At which strain along [111] under uniaxial stress does Si3SnC4 (P-43m) attain a volume per atom of 11.13 Å³, within 0.01 Å³? The question was addressed by a series of LDA calculations in CP2K 2026.2. Only the settings -1, -0.5, 0, +0.5 and +1 % can be used for the runs.

At 0 %, the first calculation yielded 11.22 Å³. As the result is too high and stretching a crystal usually gives it more volume, the search was moved accordingly. With -0.5 %, 11.18 Å³ was obtained.

Joining the last two results by a straight line puts the target at roughly -1.12 %. At -1 %, the nearest available setting, the result was 11.13 Å³. This lies within the tolerance, and the search was completed.